We search 12 films that contain arsenic for an electron affinity of 5.013 eV, within 0.060 eV. Each candidate needs its own calculation. These use PBEsol in VASP 6.6.1. For each candidate, the band gap is already known from previous calculations. The table collects them.

<table>
<tr><th>candidate</th><th>crystal structure</th><th>film</th><th>band gap (eV)</th></tr>
<tr><td>InBAsP(11-20)</td><td>P3m1</td><td>3.7 Å</td><td>1.0</td></tr>
<tr><td>Ga3As2P(10-10)</td><td>–</td><td>10 Å, P at the surface</td><td>1.1</td></tr>
<tr><td>Al4GaAs5(100)</td><td>Imm2</td><td>4.0 Å</td><td>1.8</td></tr>
<tr><td>CdGeAs2(110)</td><td>–</td><td>8 Å, As at the surface</td><td>0.6</td></tr>
<tr><td>Al3As2P(010)</td><td>Cc</td><td>6.0 Å</td><td>0.2</td></tr>
<tr><td>In3AsPN(11-20)</td><td>P3m1</td><td>4.0 Å</td><td>1.5</td></tr>
<tr><td>Al2In3As2P3(11-20)</td><td>R3m</td><td>4.1 Å</td><td>1.8</td></tr>
<tr><td>Ga2In3Sb2As3(11-20)</td><td>R3m</td><td>8.6 Å</td><td>0.8</td></tr>
<tr><td>BiAsO4(001)</td><td>I4_1/a</td><td>8.7 Å</td><td>2.7</td></tr>
<tr><td>SrZn2SbAs(11-20)</td><td>P3m1</td><td>8.7 Å</td><td>0.7</td></tr>
<tr><td>AlIn5As6(010)</td><td>Cm</td><td>19.2 Å</td><td>0.5</td></tr>
<tr><td>Al4Sb2AsP(010)</td><td>Cm</td><td>6.2 Å</td><td>0.0</td></tr>
</table>

For films that contain arsenic, earlier results link two properties. A larger band gap mostly comes with a smaller electron affinity. We pick candidates with this in mind. The first calculation is for Al4GaAs5(100). It gives 3.746 eV. We are below the target. Next is Al3As2P(010), with a smaller band gap of 0.2 eV. Its result is 5.190 eV. The last two results give a linear estimate. The target should lie at a band gap of about 0.4 eV. Among those left, AlIn5As6(010) is closest at 0.5 eV. It yields 4.387 eV. Look at the range of band gap that the search points to. It runs from 0.2 eV to 0.5 eV. This range follows from the results so far and from the rule that guided the search. None of the remaining candidates lies in it. Of all crystals tried in the three runs, Al3As2P(010) came nearest, at 5.190 eV. So the search ends without finding the wanted crystal.